Among 14 crystals that contain gallium, a band gap of 3.765 eV, within 0.090 eV, is sought. Each candidate is calculated in turn with PBE0@PBE in GPAW. The crystal structures had been relaxed with PBE before these calculations. Each candidate is listed with its known mean atomic mass:

```
candidate      structure  mean atomic mass (u)
Al2GaAsP2           P3m1                    43
GaP          zinc blende                    50
Al2GaInN4            I-4                    37
ZnGaS2Cl            P2/m                    47
Y2GaN3              P3m1                    48
Ga3InN4               Pm                    48
YAl4GaN6              Cm                    29
GaAlN2              R-3m                    31
AlGaInP3              Cm                    51
Y5GaN6                Cm                    50
ZnGa2O4           spinel                    38
Al3Ga2As2P3         Imm2                    46
Al3Ga2InP6          P31m                    43
AlGa2As2P          I-4m2                    58
```

The choice is guided by earlier results for crystals that contain gallium: a higher mean atomic mass usually comes with a smaller band gap.

First candidate: Al3Ga2As2P3. Its band gap comes out as 2.804 eV. The result lies below the target, so Al2GaInN4 is tried next, as its mean atomic mass is lower (37 u). It gives 3.741 eV. The result is within the tolerance. This crystal is the one sought, found after two runs.